Screening crystals of three elements by effective electron mass

Which of 10 crystals of three elements has an effective electron mass of 0.328 mₑ, within 0.030 mₑ? We calculate the effective electron mass with r2SCAN+rVV10 in VASP, one candidate at a time. For the structure relaxation, PBEsol was used, which is not the method behind the values shown here. We start from the minimum direct gap of each candidate, which earlier calculations have already provided:

```
candidate,structure,minimum direct gap (eV)
Tl2BrF,P4/mmm,1.471
LuNbO4,I4_1/amd,4.522
InTlTe2,I4/mcm,0.767
PbZrO3,P4mm,2.998
ZrSnS4,I-4,1.905
Ti3GeO8,Immm,1.872
Cd5Te4Se,R3m,0.843
Al3SbAs2,Imm2,1.320
SrLiP,P-62m,1.634
YGaN2,R-3m,2.470
```

For crystals of three elements, a larger minimum direct gap has mostly gone together with a larger effective electron mass in earlier results, and this helps us decide which candidate to try.

1. We begin with Tl2BrF. Its effective electron mass comes out as 0.406 mₑ.
2. Since the result is above the target, we look for a smaller minimum direct gap. Cd5Te4Se, at 0.843 eV, gives 0.096 mₑ.
3. From a linear estimate, a minimum direct gap of about 1.313 eV should hit the target. Of the remaining crystals, Al3SbAs2 is closest at 1.320 eV, and its result is 0.323 mₑ.

The search ends here, as this crystal matches what we were looking for.